Out of 15 crystals that contain nitrogen, we want the one with a mean nearest-neighbour distance of 2.11 Å, within 0.02 Å. Calculations use PET-OMAD-S in UPET 0.3.1 and treat one candidate at a time.

The following table gives the known mean atomic mass of each candidate.

| candidate | structure | mean atomic mass (u) |
|---|---|---|
| Ti2MoN3 | P-3m1 | 38.95 |
| CaBe2N2 | I4/mcm | 17.22 |
| Sc5Al2N7 | C2/m | 26.91 |
| Al2GaP2N | P3m1 | 33.27 |
| Al2B3N5 | C2 | 15.64 |
| B3AsN2 | P3m1 | 22.56 |
| ZrTiMo4N6 | P-3m1 | 50.58 |
| ZnN | zinc blende | 39.69 |
| HfSiGe2N4O2 | P1 | 43.99 |
| HfNbCN | P3m1 | 74.35 |
| Zr2Hf2CN3 | I4/mmm | 74.18 |
| TaNbCN | P4/mmm | 74.97 |
| Ta2Nb2VN5 | Imm2 | 66.87 |
| ScAl2BN4 | Pm | 20.72 |
| ScInN2 | P4/nmm | 46.95 |

In earlier work on crystals that contain nitrogen, crystals with a higher mean atomic mass mostly had a larger mean nearest-neighbour distance. We rely on this trend, within crystals that contain nitrogen, to pick the next candidate.

Our first candidate, ScInN2, gives 2.22 Å.

The value exceeds the target. Next is Ti2MoN3, with a lower mean atomic mass, namely 38.95 u. The calculation gives 2.10 Å.

We have found the crystal we were looking for, after two runs.